## Adjustment of share of Ta replaced by Hf to obtain a given lattice parameter c in Ta3Si2Ge4 (C222)

The aim is to find the share of Ta replaced by Hf for which Ta3Si2Ge4 (C222) has a lattice parameter c of 7.0180 Å, to within 0.0100 Å. Calculations with rev-vdW-DF2, carried out in CP2K 2026.2, serve this purpose. Calculations can be performed only at the following settings: 0, 33.3, 66.7 and 100 %.

A first calculation is carried out at 0 % and returns 6.7429 Å. The search began at the edge of the range of settings, where the computed value proved too low. All remaining candidates lie on a single side, and among them 33.3 % is examined next, with a result of 6.8343 Å. The direction of the last step was correct, but its size was insufficient, so a run at 66.7 %, beyond the previous setting, follows. It gives 6.9391 Å. The last two runs, joined by a straight line, indicate the target at roughly 92 %. The closest setting that can be used is 100 %, where the result is 7.0207 Å. With this result the target of 7.0180 Å is met within the tolerance, and the search is complete.